### Which of the crystals of space group Pm has the density of states near the Fermi level we are after

Among 10 crystals of space group Pm, I looked for one with a density of states near the Fermi level of 0.23 states/eV per atom, within 0.02 states/eV per atom, calculating one at a time with AM05 in VASP 6.6.1. These calculations start from structures that had already been relaxed with PBE.

Each candidate's mean atomic mass was known in advance:

| candidate | mean atomic mass (u) |
|---|---|
| PtIrSiGe | 122 |
| NiPtSiGe | 89 |
| PdPtSiGe | 101 |
| TaNb3N4 | 64 |
| MnCoTe2S2 | 72 |
| TaNb3P4 | 73 |
| NiPd2PtGe4 | 95 |
| ZnCu3Se3S | 66 |
| Pt4Si3Ge | 117 |
| CoPtSiGe | 89 |

For crystals of space group Pm, previous results suggest that the mean atomic mass and the density of states near the Fermi level mostly move in opposite directions. Candidates with a higher mean atomic mass should therefore have a lower density of states near the Fermi level, and I chose on that basis.

First up was PtIrSiGe, with a result of 0.15 states/eV per atom.

That is too low, so the next candidate needed a lower mean atomic mass: Pt4Si3Ge, with 117 u. It gave 0.25 states/eV per atom.

That puts it within the tolerance, so I stopped the search with this crystal.